This page tracks a search among 8 films with (001) faces. The goal is an electron affinity of 1.01 eV, give or take 0.10 eV. Candidates are calculated one by one with r2SCAN+D4 in VASP. The geometries come from an earlier relaxation with r2SCAN. We already have band gaps for all candidates from earlier calculations. They are listed below.

```
candidate,crystal structure,film,band gap (eV)
MgH2(001),rutile,13.5 Å,3.950
NaHS(001),P2_1/m,11.6 Å,3.977
BaCeO3(001),Pnma,12.4 Å,2.296
NaMgSb(001),P4/nmm,7.6 Å,1.770
InAs(001),Pa-3,11.1 Å,0.617
YbTe(001),rock salt,9.3 Å,2.006
LiInSi2O6(001),C2/c,7.6 Å,2.148
CsI(001),rock salt,7.8 Å,4.603
```

Among films with (001) faces, a larger band gap mostly goes with a smaller electron affinity. This comes from earlier results. It helps us pick the next candidate.

Candidate 1 is LiInSi2O6(001). It gives 4.11 eV.

The result is above the target. The next candidate should have a larger band gap. We take CsI(001), whose band gap is 4.603 eV, and get 1.06 eV.

This crystal matches the target within the tolerance. The search is done.